# Searching among films with (11-20) faces for a given electron affinity

We look for an electron affinity of 4.306 eV, within 0.070 eV, among 12 films with (11-20) faces. The candidates are calculated one after the other with PBE, run in Quantum ESPRESSO. For every candidate, the band gap is already known from earlier calculations. Here they are.

| candidate | crystal structure | film | band gap (eV) |
|---|---|---|---|
| SnPbTeSe(11-20) | R3m | 8.9 Å | 0.9 |
| Zn5Te3Se2(11-20) | R3m | 4.3 Å | 2.3 |
| MgZnCdTe3(11-20) | P3m1 | 4.5 Å | 2.3 |
| HfSiC2(11-20) | R3m | 6.6 Å | 0.8 |
| ZnHg4S5(11-20) | R3m | 8.3 Å | 0.9 |
| GaIn2As3(11-20) | P3m1 | 4.3 Å | 1.5 |
| MgZnSeS(11-20) | P3m1 | 8.1 Å | 2.6 |
| AlInCu2O4(11-20) | P-3m1 | 4.7 Å | 0.4 |
| LaGaO3(11-20) | R-3c | 5.6 Å | 2.9 |
| GaInAsN(11-20) | R3m | 5.7 Å | 0.3 |
| K2PdC2(11-20) | P-3m1 | 5.2 Å | 1.0 |
| AlGaPN(11-20) | P3m1 | 5.3 Å | 1.0 |

We can make use of earlier results for films with (11-20) faces. In those, the band gap and the electron affinity mostly move in opposite directions, so a larger band gap points to a smaller electron affinity.

We begin with K2PdC2(11-20). Its electron affinity comes out as 0.762 eV. Too low. To bring the value up, we move to a smaller band gap. The next candidate is GaInAsN(11-20) with 0.3 eV, and it gives 4.695 eV. Drawing a straight line through the last two results, we expect the target near a band gap of 0.4 eV. The closest remaining candidate is AlInCu2O4(11-20) at 0.4 eV, and it gives 4.207 eV. Let us take stock. The results so far, combined with the rule that guided our choices, say that the crystal we seek should have a band gap between 0.3 eV and 0.4 eV. Checking the list of untried candidates, we find none in this range. The search therefore ends without a find. For comparison, the closest value seen across three runs was 4.207 eV, for AlInCu2O4(11-20).